Which of 13 crystals of space group I4/m has a density of 9.5 g/cm³, within 0.4 g/cm³? Candidates are calculated one by one with PET-OMat-S in UPET. Mean atomic mass, already available, per candidate:

```
candidate  mean atomic mass (u)
Ca2MgMoO6                  29.6
Sr2CoReO6                  51.6
ScAg4                      95.3
Zr4HfN5                    61.3
Ta4N5                      88.2
Li4GaH4                    11.3
Ca2MnPbO6                  43.8
TiAu4                     167.1
Sr2HfSnO6                  56.8
Ba2LaVO6                   56.1
CrPd4                      95.5
SrCa4                      49.6
CuWPb2O6                   75.8
```

Among crystals of space group I4/m, earlier results link a higher mean atomic mass to a higher density in most cases. The search uses this to pick the next candidate.

Starting with Ta4N5, the density comes out as 13.0 g/cm³. The result is above target, so Ba2LaVO6, with a lower mean atomic mass of 56.1 u, is next. It gives 6.0 g/cm³. Line through the last two results: mean atomic mass ≈ 72.2 u. Nearest candidate left is CuWPb2O6 at 75.8 u. It gives 9.5 g/cm³. The result is close enough to 9.5 g/cm³, so this crystal is the one. Search finished.